Calculations in Quantum ESPRESSO with PBE are used here. They should find the pressure at which BiFeO3 (R3c) reaches a lattice parameter c of 13.693 Å, within 0.020 Å. Each run must use one of the listed settings. These are 0, 1.5, 3, 4.5 and 6 GPa.

First try: 0 GPa. This gives 14.023 Å. We know that pressure usually shortens the lattice parameters. The current value is too high. This points to 3 GPa as the next setting. The result is 13.783 Å.

Draw a straight line through the last two results. It hits the target at about 4.1 GPa. We run the nearest setting, 4.5 GPa, and get 13.684 Å. Close enough. The target of 13.693 Å is reached, and the search ends after three runs.